Candidates are drawn from 14 films that contain germanium, and for each in turn the ionisation energy is calculated with PBEsol in CP2K. The aim is a value of 6.1 eV, within 0.1 eV.

Earlier calculations give the band gap of every candidate, as set out in the following table.

```
candidate          crystal structure                    film  band gap (eV)
Hf3Ge2O10(001)                     –  8 Å, Ge at the surface           2.43
Ge2SiN4(010)                  P2_1/m                   6.0 Å           1.36
Sc2GeTe4(100)                  I-4m2                  11.7 Å           0.42
ZnGeN2(010)                   Pna2_1                  12.8 Å           1.68
GeSb2Se4(11-20)                 R-3m                   7.6 Å           0.54
Ge5Sn(11-20)                    P3m1         6.2 Å, H-capped           1.03
CdGeAs2(110)                   I-42d                   4.2 Å           0.95
GeSnN2(010)                     Ima2                   7.7 Å           1.12
HfPtGe(110)             half-Heusler                   4.3 Å           0.20
SiGe3(110)                      C2/m        11.4 Å, H-capped           0.94
Ca4SiGe(101)                  P4/mmm                  12.3 Å           0.66
GeS2(110)                      I-42d                   7.9 Å           1.91
Ge4SnTe2S3(11-20)                R3m                   8.1 Å           0.83
GeTe(11-20)                      R3m                  10.4 Å           0.55
```

For films that contain germanium, earlier calculations indicate that the ionisation energy is mostly higher where the band gap is larger. The selection of candidates follows this trend. The search begins with GeSnN2(010), which gives 4.6 eV. The value lies below the target, so GeS2(110), whose band gap of 1.91 eV is larger, is calculated next, giving 6.3 eV. Drawing a straight line through the two latest results gives a band gap of roughly 1.82 eV. ZnGeN2(010), with 1.68 eV, is nearest among those remaining and returns 6.1 eV. The result falls within the tolerance of the target, so this is the crystal being sought.